One at a time, 16 crystals of two elements are calculated with r2SCAN+D3(BJ) in VASP until one gives a mean nearest-neighbour distance of 1.834 Å within 0.060 Å. Each candidate's mean atomic mass, available beforehand, is tabulated below.

| candidate | structure | mean atomic mass (u) |
|---|---|---|
| CuTe | rock salt | 95.57 |
| MgAg3 | Cu3Au type | 86.98 |
| MgSe | rock salt | 51.64 |
| BS | P-3m1 | 21.44 |
| Al2O3 | R-3 | 20.39 |
| TeBr2 | rutile | 95.80 |
| Bi8Te9 | R-3m | 165.90 |
| LaTe2 | P4/nmm | 131.37 |
| AlAu | Cmmm | 111.98 |
| Ba2Si | antifluorite | 100.92 |
| In3Te4 | C2/m | 122.12 |
| Ge5C3 | P-43m | 49.90 |
| TaO2 | CdI2 type | 70.98 |
| ZnTe | wurtzite | 96.49 |
| CdTe | wurtzite | 120.00 |
| PI3 | R-3 | 102.92 |

For crystals of two elements, earlier results show that a higher mean atomic mass mostly goes with a larger mean nearest-neighbour distance. This trend guides the choice of the next candidate.

1. The calculation for PI3 comes first and returns 2.490 Å.
2. A lower mean atomic mass is needed, and Ge5C3 (49.90 u) is calculated next, returning 2.084 Å.
3. Next is BS, whose mean atomic mass of 21.44 u is lower. Its result is 1.820 Å.

Matching the target of 1.834 Å, this crystal is the one sought, found after three runs.